At which strain along [110] under uniaxial stress does the Fermi velocity of K2InTl (F-43m) reach 5.445 ×10⁵ m/s, within 0.008 ×10⁵ m/s? Calculations with PBE in Quantum ESPRESSO 7.5 answer this. Calculations are available only at -2.4, -1.6, -0.8 and 0 %.

The search starts at 0 %. This gives 5.498 ×10⁵ m/s.
A result that is too high at an extreme setting leaves settings on one side only. The search therefore continued with −1.6 %. This run gave 5.378 ×10⁵ m/s.
A straight line through the last two runs reaches the target at about −0.71 %. The nearest available setting is −0.8 %. It gives 5.442 ×10⁵ m/s.
The result lies within the tolerance. No further runs were needed.